**Selecting from crystals that contain titanium by volume per atom**

Our target is a volume per atom of 11.8 Å³, with a tolerance of 0.9 Å³. The candidates are 13 crystals that contain titanium. We compute their volumes per atom one by one with PBE in VASP 6.6.1. The following table lists the mean atomic mass of each candidate, which is known beforehand.

| candidate | structure | mean atomic mass (u) |
|---|---|---|
| TiGe4 | Pm-3m | 67.68 |
| TiB | rock salt | 29.34 |
| Ti2OsB2 | P4/mmm | 61.52 |
| ScTiTe3 | cubic perovskite | 95.12 |
| Zr2TiC3 | P-3m1 | 44.39 |
| TiSi | P-1 | 37.98 |
| Ti4W | Pm-3m | 75.06 |
| Ti2CdOs2 | P4/mmm | 117.72 |
| TiTe2 | rutile | 101.02 |
| SrTi | rock salt | 67.74 |
| Ti3Al | P-6m2 | 42.65 |
| Ti2Te | Pn-3m | 74.44 |
| Ti2Al | cubic Laves | 40.91 |

Earlier results give us a guide for crystals that contain titanium. The mean atomic mass and the volume per atom mostly rise together in them. So a higher mean atomic mass points to a larger volume per atom.

First we take Ti2Al. Its volume per atom is 17.1 Å³.

The result exceeds the target. The next candidate should have a lower mean atomic mass. We take TiB, whose mean atomic mass is 29.34 u, and obtain 11.6 Å³.

This lies within the tolerance. The search therefore stops at this crystal.